For GeSn4C3 (P3m1), the question is which biaxial strain in the (11-20) plane gives an in-plane stress of 2.63 GPa, to within 0.30 GPa. It is answered with PET-MAD-S 1.6 calculations in UPET. Runs can be performed only at -1.5, -0.75, +0.75 and +1.5 %.

At -0.75 %, the first result is -1.55 GPa. +1.5 % is chosen next because the value is too low and more stretching needs more tensile stress. It gives 2.83 GPa. That meets the target of 2.63 GPa within the tolerance, and the search stops after two runs. By interpolation between the runs, the setting for exactly 2.63 GPa is about +1.397 %.